The mean nearest-neighbour distance of crystals of space group Cm and the search for a target value

This part of the report searches 12 crystals of space group Cm for one with a mean nearest-neighbour distance of 2.241 Å, within 0.030 Å, and the mean nearest-neighbour distance of each candidate is calculated in turn with PBEsol in VASP 6.6.1. The following table gives the mean atomic mass of each candidate, which was known before the search.

```json
[
  {"candidate": "TiW2Si3", "mean atomic mass (u)": 83.3},
  {"candidate": "AlNiAg3", "mean atomic mass (u)": 81.9},
  {"candidate": "In2B5Sb5P2", "mean atomic mass (u)": 68.2},
  {"candidate": "Ga5BiSb4", "mean atomic mass (u)": 104.5},
  {"candidate": "NaLi7O4", "mean atomic mass (u)": 11.3},
  {"candidate": "Ni4SiGe3", "mean atomic mass (u)": 60.1},
  {"candidate": "NaLuC4", "mean atomic mass (u)": 41.0},
  {"candidate": "TaVSb2O10", "mean atomic mass (u)": 45.4},
  {"candidate": "Tl2Bi2Te3Se", "mean atomic mass (u)": 161.1},
  {"candidate": "Si11C", "mean atomic mass (u)": 26.7},
  {"candidate": "AlIn2P3", "mean atomic mass (u)": 58.3},
  {"candidate": "Ge3Sn2Te2Se2S", "mean atomic mass (u)": 90.1}
]
```

Earlier results for crystals of space group Cm show that those with a higher mean atomic mass mostly also have a larger mean nearest-neighbour distance, and this trend was used to guide the choice of candidates. The first calculation was done for TiW2Si3, and the result is 2.531 Å. This is too high, so the next candidate should have a lower mean atomic mass: AlIn2P3, with a mean atomic mass of 58.3 u, which gives 2.439 Å. Since the result is too high, I chose a crystal with a lower mean atomic mass next, namely NaLuC4 (41.0 u), and it gives 1.667 Å. As this is too low, a crystal with a higher mean atomic mass was needed, so TaVSb2O10 (mean atomic mass of 45.4 u) came next and gave 1.868 Å. Because none of the untried candidates has a mean atomic mass between 45.4 u and 58.3 u, which is where the results and the search rule place the wanted crystal, we stopped after four runs. The closest value belonged to AlIn2P3, namely 2.439 Å.